## Band gap screening of crystals of three elements

Goal: pick, from 13 crystals of three elements, a crystal with a band gap of 2.9 eV within 0.2 eV. The band gap comes from LDA runs in Quantum ESPRESSO, one candidate at a time.

Earlier calculations give the formation energy of each candidate, as listed below.

```
candidate	structure	formation energy (eV/atom)
TaGaO4	P1	-2.66
NbSi2C3	P3m1	0.03
CaRh2Si2	I4/mmm	-1.05
GaIn2Sb3	P3m1	-0.08
MgSiAs2	Pna2_1	-0.30
CaMgF4	P4/mmm	-3.90
GaInAs2	P-4m2	-0.24
AlGa3O6	R3	-2.50
Sc3InN4	Cmmm	-1.74
Cu3PtAs2	P-4m2	-0.02
ScInO3	R3c	-2.89
Zr2MoN3	P-3m1	-1.63
LiICl2	R-3m	-0.98
```

For crystals of three elements, earlier results link a higher formation energy to a smaller band gap in most cases, and the search follows this trend.

1. Starting with MgSiAs2, we obtain 1.3 eV.
2. The value undershoots, so we select CaRh2Si2, whose formation energy of −1.05 eV/atom is lower. This gives 0.0 eV.
3. Contrary to the guiding rule, CaRh2Si2 lands further from the target. The formation energy does not decide the outcome alone, and we go on. To raise the value, we pick a crystal with a lower formation energy, ScInO3 at −2.89 eV/atom. It gives 3.0 eV.

This crystal satisfies the target of 2.9 eV within the tolerance, and the search closes after three runs.